### Finding the pressure that gives LiGeBO4 (I-4) a chosen lattice thermal conductivity at 300 K

For LiGeBO4 (I-4), the lattice thermal conductivity at 300 K depends on the pressure. The search seeks a lattice thermal conductivity at 300 K of 24.19 W/(m K), within 0.20 W/(m K). The calculations use VASP with PBEsol. Runs can be made at 0, 1.5, 3 and 6 GPa only.

A first calculation at 0 GPa yields 19.42 W/(m K).

A result that is too low at an extreme setting leaves settings on one side only. The search therefore continued with 1.5 GPa. This run gave 21.18 W/(m K).

A linear estimate from the last two runs puts the target near 4.1 GPa. The closest setting is 3 GPa, which gives 22.61 W/(m K).

By a linear estimate, the target lies at about 4.7 GPa. The run is made at 6 GPa, the nearest possible setting. It yields 24.25 W/(m K).

The result lies within the tolerance. No further runs were needed.

The table below lists all runs described above, in the order in which they were made.

| pressure (GPa) | lattice thermal conductivity at 300 K (W/(m K)) |
|---|---|
| 0 | 19.42 |
| 1.5 | 21.18 |
| 3 | 22.61 |
| 6 | 24.25 |